Search over biaxial strain in the (100) plane for a prescribed mean nearest-neighbour distance of In2CuAgSe2S2 (P-4)

We sought the biaxial strain in the (100) plane at which the mean nearest-neighbour distance of In2CuAgSe2S2 (P-4) reaches 2.457 Å, within 0.001 Å, using PBE calculations in VASP. Runs are available at -1.6, -0.8, 0, +0.8 and +1.6 % and at no other settings.

The initial setting of +0.8 % results in 2.460 Å.

The current value is too high. As stretching a crystal usually moves its atoms apart, the appropriate next setting is 0 %, and this yields 2.457 Å.

As this falls within the tolerance, the search stops, having taken two runs in total.